### A search among films that contain bismuth for a given ionisation energy

We look among 10 films that contain bismuth for one with an ionisation energy of 6.0 eV, within 0.1 eV. The ionisation energy is calculated for one candidate at a time, with PBEsol in GPAW 26.7.0.

Earlier calculations give the band gap of each candidate:

| candidate | crystal structure | film | band gap (eV) |
|---|---|---|---|
| TaBiO4(110) | I4_1/amd | 5.3 Å | 3.13 |
| NaBiSeS(11-20) | R3m | 6.1 Å | 0.70 |
| TlBiS2(11-20) | R-3m | 4.1 Å | 1.85 |
| AlBiO3(11-20) | R3c | 10.7 Å | 2.14 |
| Sc2BiSeBrO3(101) | – | 7 Å, Se at the surface | 2.57 |
| BiSbTe2Se(010) | Cm | 4.3 Å | 1.19 |
| Bi2TeO2(101) | I4/mmm | 11.4 Å | 0.58 |
| Li2ScBiS4(010) | C2/m | 9.4 Å | 1.18 |
| Mg3Bi2(11-20) | P-3m1 | 4.7 Å | 0.97 |
| Ga2BiSb(110) | – | 9 Å, Sb at the surface | 0.30 |

In earlier results for films that contain bismuth, a higher ionisation energy mostly comes with a larger band gap. Candidates are chosen with this in mind. A first calculation, for Sc2BiSeBrO3(101), gives 6.2 eV. This is too high, so a crystal with a smaller band gap is next: AlBiO3(11-20), with 2.14 eV. It gives 6.0 eV. The result is close enough to 6.0 eV, so this is the crystal looked for.